The aim is to find the share of Cl replaced by I at which the band gap of CsCl (CsCl type) comes to 6.14 eV, within 0.20 eV, using HSE06 calculations in PySCF 2.15.1. The crystal structures had been relaxed with PBEsol before these calculations. Calculations can be carried out only at the following settings: 0, 25, 50, 75 and 100 %.

The search starts at 100 %, which gives 4.91 eV.

With the first run at the end of the available range and its result too low, all remaining candidates lie on one side. 75 % is tried next and gives 5.04 eV.

Right direction, but not far enough yet. At 50 %, further along, the result is 5.13 eV.

The last step went the right way but not far enough, so the next run is at 25 %, further on. It gives 5.68 eV.

The last two runs, joined by a straight line, put the target near 4 %. 0 % is the closest available setting and gives 6.61 eV.

Between the neighbouring settings 0 % and 25 % lies the target of 6.14 eV, but neither result is within the tolerance. The nearest result belongs to 25 %, at 5.68 eV. Interpolating linearly between the two gives about 13 % as the point where the target would be reached.